**The mean nearest-neighbour distance of LiNbO2 (P6_3/mmc) as a function of strain along [11-20] under uniaxial stress**

The aim is to find the strain along [11-20] under uniaxial stress that brings the mean nearest-neighbour distance of LiNbO2 (P6_3/mmc) to 2.1194 Å, to within 0.0020 Å. Calculations use r2SCAN in the unnamed code. Only the settings -3, -2, -1 and 0 % are available for runs.

At -2 %, the first result is 2.0964 Å.

So far the result is too low. Given that stretching a crystal usually moves its atoms apart, 0 % is the natural next step, and it gives 2.1182 Å. That is close enough to the target of 2.1194 Å, and the search stops here.